### Search among films with (11-20) faces that contain oxygen for a given electron affinity

Task: find which of 10 films with (11-20) faces that contain oxygen has an electron affinity of 2.367 eV, within 0.100 eV. The electron affinity is calculated for one candidate at a time with LDA in VASP. All calculations use structures relaxed earlier with PBE.

From earlier calculations, the candidates have the following values of band gap:

\begin{tabular}{lrrr}
\hline
candidate & crystal structure & film & band gap (eV) \\
\hline
ScInCdO4(11-20) & R3m & 8.7 Å & 1.36 \\
InCuO2(11-20) & P6\_3/mmc & 8.4 Å & 0.21 \\
LiTaO3(11-20) & R3c & 10.4 Å & 3.33 \\
MgSnO3(11-20) & R-3 & 10.7 Å & 1.18 \\
MgSiO3(11-20) & R3c & 4.9 Å & 3.12 \\
MgZnO2(11-20) & P3m1 & 4.9 Å & 2.13 \\
MgBe3O4(11-20) & P3m1 & 7.2 Å & 3.94 \\
ScAlO3(11-20) & R3c & 10.2 Å & 3.79 \\
KCaCO3F(11-20) & P-6m2 & 10.3 Å & 3.89 \\
NaYO2(11-20) & R-3m & 5.1 Å & 1.88 \\
\hline
\end{tabular}

Among films with (11-20) faces that contain oxygen, earlier results show that a larger band gap mostly goes with a smaller electron affinity. This guides the choice of candidates.

First, LiTaO3(11-20) is calculated. Its electron affinity is 3.673 eV. Since the value is too high, the next candidate is MgBe3O4(11-20), whose band gap is larger (3.94 eV). Result: 2.380 eV. The search stops here, since this crystal matches 2.367 eV.